## Finding the biaxial strain in the (11-20) plane at which MoN (NiAs type) has a desired Fermi velocity

To establish the biaxial strain in the (11-20) plane at which the Fermi velocity of MoN (NiAs type) equaled 7.095 ×10⁵ m/s to within 0.020 ×10⁵ m/s, a series of PBE calculations was run in CP2K. The crystal structures had been relaxed with PBEsol before these calculations. Only the settings -1.6, -0.8, 0, +0.8 and +1.6 % were available for the calculations.

The starting point was 0 %, with a result of 7.027 ×10⁵ m/s. The result fell short of the target. Since one run could not indicate the direction, a further run followed at +1.6 %, which gave 6.761 ×10⁵ m/s. The result moved further from the target, and the search turned to the other side, at -0.8 %, which gave 7.096 ×10⁵ m/s. The target of 7.095 ×10⁵ m/s was thus met within the tolerance, and no further runs were made. Interpolated between the runs, the value of 7.095 ×10⁵ m/s corresponded to a setting of about -0.788 %.

The runs were performed in the sequence given in the following table.

| strain (%) | mean Fermi velocity (×10⁵ m/s) |
|---|---|
| 0 | 7.027 |
| 1.6 | 6.761 |
| -0.8 | 7.096 |